### Finding the strain along [0001] under uniaxial stress that gives YSc2In2N5 (R3m) a set mean nearest-neighbour distance

For YSc2In2N5 (R3m), the strain along [0001] under uniaxial stress that gives a mean nearest-neighbour distance of 2.292 Å, within 0.001 Å, is sought with PBEsol calculations in VASP. Available settings for runs: 0, +0.75, +1.5 and +2.25 %, and none in between.

The first run, at 0 %, gives 2.289 Å.

Because stretching a crystal usually moves its atoms apart, a value that is too low points to +0.75 %. That setting gives 2.292 Å.

That is close enough to 2.292 Å, within tolerance, so no further run is made.